Locating the strain along [1-100] under uniaxial stress that gives Si4Ge3Sn5 (P3m1) a chosen density

The aim is to find the strain along [1-100] under uniaxial stress at which the density of Si4Ge3Sn5 (P3m1) reaches 4.674 g/cm³, to within 0.006 g/cm³. Calculations with PET-OMat-S in UPET are used for this. Runs can be performed only at -4.5, -3, -1.5 and 0 %.

Starting at 0 % gives 4.631 g/cm³. With the result too low and given that stretching a crystal usually lowers its density, the search moves to -3 %: 4.709 g/cm³. Drawing a straight line through the last two results gives about -1.7 %, so the next run is at -1.5 %, the nearest setting. It gives 4.670 g/cm³. That meets the target of 4.674 g/cm³ within the tolerance, and the search stops after three runs.